Task: among 15 crystals that contain silicon, find one with a band gap of 5.33 eV, within 0.30 eV. Method: HSE06. Program: the unnamed code. One candidate per run. Before these calculations, the structures had been relaxed with PBEsol. The candidates, with their known mean atomic mass:

```
candidate      structure  mean atomic mass (u)
Li4Mg2SiGeO8          Pm                 19.07
HfSi4PbN8             Pm                 43.58
Cd2Si2Sb3P            C2                 84.66
CaCoNiSi2          I-4m2                 42.77
LiCo2Si          Heusler                 38.22
ZrSiO4             P-4m2                 30.55
ZrSi3O8             P3m1                 25.29
ZrSiO4             P-3m1                 30.55
YScSi2O7              C2                 27.46
MgCo2Si          Heusler                 42.56
K2Ag2SiGeO6           C2                 40.89
SiO2            I4_1/amd                 20.03
PdMoSi2             P2_1                 64.64
Si2GeSnO8           Imm2                 31.29
Li4MgZnSiGeO8         Pm                 21.63
```

Earlier data on crystals that contain silicon: mean atomic mass and band gap mostly move in opposite directions. So a higher mean atomic mass points to a smaller band gap. This guides the selection.

SiO2 is calculated first. The band gap is 8.20 eV. This is too high. The next choice is K2Ag2SiGeO6, whose mean atomic mass is higher, at 40.89 u. It gives 2.69 eV. Too low. So the next candidate has a lower mean atomic mass. This is ZrSi3O8, at 25.29 u. Result: 6.06 eV. A linear estimate places the target near a mean atomic mass of 28.67 u. The next candidate is YScSi2O7 (27.46 u), the closest of those remaining, with a result of 6.74 eV. YScSi2O7 moved the value away from the target, against the rule of thumb. The mean atomic mass alone does not decide the result. The search continues. Since the value is too high, a crystal with a higher mean atomic mass is chosen next. This is LiCo2Si, with 38.22 u, and it gives 0.00 eV. This is too low. The next choice is ZrSiO4 (P-3m1), whose mean atomic mass is lower, at 30.55 u. It gives 5.33 eV. It matches 5.33 eV within the tolerance. The search ends with this crystal.